We sought to identify which of 13 crystals of two elements has a minimum direct gap of 5.68 eV, to within 0.20 eV, by calculating the minimum direct gap of one candidate at a time with PBE in GPAW. The structures were not relaxed in this step but had already been optimised with LDA. The mean atomic mass of every candidate is known in advance and is given in the following table.

```
candidate  structure  mean atomic mass (u)
CdTe        wurtzite                   120
GaN        NiAs type                    42
GeC             R-3m                    42
SiO2          C222_1                    20
SnO2          P3_121                    50
CdSe        wurtzite                    96
Sn3N4         P6_3/m                    59
AlP         wurtzite                    29
PbS        rock salt                   120
SnC             P3m1                    65
Ta2O5           Cmmm                    63
MgO        rock salt                    20
AlN         wurtzite                    20
```

Earlier data for crystals of two elements suggest that the mean atomic mass and the minimum direct gap vary in opposite directions: where the mean atomic mass is higher, the minimum direct gap is mostly smaller. The choice of candidates followed this pattern.

The search started with AlP, yielding 2.51 eV. Since the value was too low, SiO2 was calculated next, its mean atomic mass of 20 u being lower. The result was 5.77 eV. This crystal thus satisfies the target of 5.68 eV and concludes the search.